### Searching crystals that contain cadmium for a target minimum direct gap

Calculations with GLLB-SC in GPAW 26.7.0, performed for one candidate at a time, were used to find which of 12 crystals that contain cadmium has a minimum direct gap of 2.651 eV, within 0.100 eV. Prior to these calculations, all structures were relaxed with PBE.

Each candidate's mean atomic mass, known in advance, appears in the table below.

```
candidate,mean atomic mass (u)
MgCdSe2 (P6_3mc),73.7
Mg2ZnCdO4 (P4mm),36.3
Mg3CdSe4 (P-43m),62.7
ZnCdPt2F12 (P-1),49.7
Tl2CdGeTe4 (I-42m),138.0
CdSe (wurtzite),95.7
MgCd3SeS3 (P3m1),67.1
MgCd2SeS2 (Imm2),65.4
Cd3TeSeS (Imm2),96.0
MgZn2CdTe4 (Pmm2),97.2
Cd3SeS2 (P3m1),80.1
Zn3CdO4 (Amm2),46.6
```

In earlier results for crystals that contain cadmium, those with a higher mean atomic mass were mostly found to have a smaller minimum direct gap, and the candidates were selected accordingly. Starting with CdSe, we obtain a minimum direct gap of 1.369 eV. The result falls short of the target. Moving to a lower mean atomic mass, we calculated ZnCdPt2F12 (49.7 u) and obtained 3.607 eV. Assuming a linear relation between the last two points, the target corresponds to a mean atomic mass of roughly 69.3 u. Among the candidates left, MgCd3SeS3 is closest at 67.1 u, and it yields 2.704 eV. Accordingly, this is the crystal being sought, found after three runs.